## Searching crystals of space group I-4m2 for a chosen Debye temperature

Which of 8 crystals of space group I-4m2 has a Debye temperature of 562.22 K, within 10.00 K? The Debye temperature is calculated for one candidate at a time with SevenNet-l3i5 in SevenNet. The following table gives the volume per atom of the candidates, taken from earlier calculations.

| candidate | volume per atom (Å³) |
|---|---|
| Si2Ge3C | 18.5 |
| Al2GaSbAs2 | 26.1 |
| AlGa2Sb3 | 29.7 |
| ZrNbSi2O8 | 11.1 |
| AlGa2P3 | 20.8 |
| AlGa2As3 | 23.8 |
| TaVO4 | 12.8 |
| AlGa2N3 | 11.4 |

Among crystals of space group I-4m2, a larger volume per atom mostly goes with a lower Debye temperature, as earlier results show. We use this to choose among the candidates.

First, AlGa2As3 is calculated. The result is a Debye temperature of 294.27 K.

The value is short of the target, so a crystal with a smaller volume per atom comes next. For AlGa2N3, with 11.4 Å³, the result is 643.15 K.

Linear estimate from the last two results: volume per atom about 14.3 Å³. The nearest remaining candidate, TaVO4 at 12.8 Å³, gives 384.26 K.

The search stops after three runs without a result. According to the results so far and the guiding rule, the volume per atom of the wanted crystal should lie between 11.4 Å³ and 12.8 Å³. No candidate left untried lies within this interval. The closest value came from AlGa2N3: 643.15 K.